This search covers 12 single layers. We seek a maximum atomic spin moment of 3.028 μB within 0.100 μB. Each candidate is calculated in turn with r2SCAN in VASP. The structures come from an earlier relaxation with PBEsol. The density of states near the Fermi level of the candidates, from earlier calculations, is listed below.

| candidate | DOS within 0.2 eV of the Fermi level (states/eV per atom) |
|---|---|
| HfTiMoS6 | 0.29 |
| TaCrTe4 | 0.22 |
| Mo3Se2S4 | 0.22 |
| FeBr2 | 0.76 |
| V3Se4S2 | 0.36 |
| MnFeP2O6 | 0.48 |
| CrTe2 | 0.39 |
| Mn2FeO6 | 0.59 |
| VMoTeS3 | 0.33 |
| VSnSe2S2 | 0.35 |
| TaCrSe4 | 0.21 |
| VSn2S6 | 0.10 |

For single layers, density of states near the Fermi level and maximum atomic spin moment mostly rise together in earlier results. A higher density of states near the Fermi level therefore suggests a larger maximum atomic spin moment.

1. We start with MnFeP2O6. It gives 4.498 μB.
2. This is too high, so a crystal with a lower density of states near the Fermi level is next: TaCrTe4, with 0.22 states/eV per atom. It gives 3.000 μB.

TaCrTe4 gives 3.000 μB and so meets the target of 3.028 μB after two runs.